The degree of spin polarisation near the Fermi level was to come to 57.43 %, within 3.00 %, for one of 10 crystals that contain niobium. The candidates were calculated singly with LDA in SIESTA 5.4.2. The table below lists the mean nearest-neighbour distance of each candidate, taken from earlier calculations.

```
candidate  structure  mean nearest-neighbour distance (Å)
NbVO4          I-4m2                               1.9588
NbCrS4          Cmmm                               2.2981
NbFeSn2O6     P4/mmm                               2.0549
NbCrTe4         P2/m                               2.6926
NbCrSe4         Cmmm                               2.4556
NbCrO4          Cmmm                               1.9404
Ba2NbFeO6     P4/mmm                               2.1237
NbVO4           Cmmm                               1.9470
NbVSe4         P-6m2                               2.5354
NbVTeS3         P3m1                               2.4475
```

Earlier results for crystals that contain niobium showed that those with a larger mean nearest-neighbour distance mostly had a lower degree of spin polarisation near the Fermi level. This guided the choice of candidates.

NbCrSe4 came first and gave a degree of spin polarisation near the Fermi level of 25.52 %. The result was too low. Next came Ba2NbFeO6, with a smaller mean nearest-neighbour distance of 2.1237 Å, which gave 36.69 %. The value was below the target. A smaller mean nearest-neighbour distance was needed, and NbCrO4, at 1.9404 Å, gave 69.74 %. A linear estimate from the last two results pointed to a mean nearest-neighbour distance of about 2.0087 Å. The nearest remaining candidate was NbFeSn2O6 (2.0549 Å), which gave 63.49 %. Search stopped after four runs. The results and the guiding rule placed the mean nearest-neighbour distance of the wanted crystal between 2.0549 Å and 2.1237 Å. No candidate left untried had a mean nearest-neighbour distance in that interval. Closest result: NbFeSn2O6, with 63.49 %.